For ZrSnTe4 (P-3m1), we search for the biaxial strain in the (0001) plane that yields a density of 6.193 g/cm³, allowing a deviation of 0.005 g/cm³. Each trial is a calculation with r2SCAN+D3(BJ) in the unnamed code. The calculations, however, can only be carried out at -0.5, 0, +0.5 and +1 %, and at no other settings.

A first calculation at 0 % returns 6.255 g/cm³. The result up to this point is too high. It is known that stretching a crystal usually lowers its density, so the setting has to be shifted accordingly, and with +0.5 % the calculation gives 6.227 g/cm³. A linear estimate from the last two runs places the target at roughly +1.11 %, so the next run is at the nearest available setting, +1 %. It gives 6.194 g/cm³. That is within the tolerance around the target of 6.193 g/cm³, which brings the search to an end.